Pressure as a control on the mean nearest-neighbour distance of GeAs2Te2S2 (Cm)

Calculations with PBEsol in GPAW are used to determine the pressure at which GeAs2Te2S2 (Cm) has a mean nearest-neighbour distance of 2.453 Å, to within 0.002 Å. Calculations are available only at the following settings: 0, 2, 4 and 6 GPa.

The search opens with a run at 0 GPa, which gives 2.441 Å.

Starting from an end setting, the search obtained a value below the target, so only settings on the opposite side remain under consideration. Of these, 4 GPa is taken next and gives 2.454 Å. With the result now inside the tolerance, the search ends. It required two runs in all.